This search covers 9 crystals that contain arsenic. The goal is an estimated Vickers hardness of 4.94 GPa within 0.09 GPa, and candidates are calculated one after another using MACE-MPA-0 in MACE 0.3.16. For each candidate we already have the formation energy from previous calculations, as listed here:

| candidate | formation energy (eV/atom) |
|---|---|
| Ga3SbAsP (P3m1) | −0.27 |
| Al3Ga2AsP4 (Imm2) | −0.52 |
| AlIn3Sb2As2 (Cmm2) | −0.19 |
| AlIn2AsP2 (I-4m2) | −0.34 |
| AlIn2As2P (Cm) | −0.33 |
| Ga3InAs4 (Cm) | −0.31 |
| AlGa2As3 (Cm) | −0.40 |
| Al2GaIn2As2P3 (Pm) | −0.37 |
| Ga3AsP2 (P3m1) | −0.40 |

For crystals that contain arsenic, previous results indicate that the estimated Vickers hardness mostly falls as the formation energy rises: a higher formation energy tends to mean a lower estimated Vickers hardness. The choice of candidate follows this trend.

The calculation for Al3Ga2AsP4, our first candidate, returns 6.40 GPa. Too high. We move to a crystal with a higher formation energy, namely AlGa2As3 (−0.40 eV/atom), which gives 4.92 GPa. This is close enough to the target, and the search among the candidates ends here after two runs.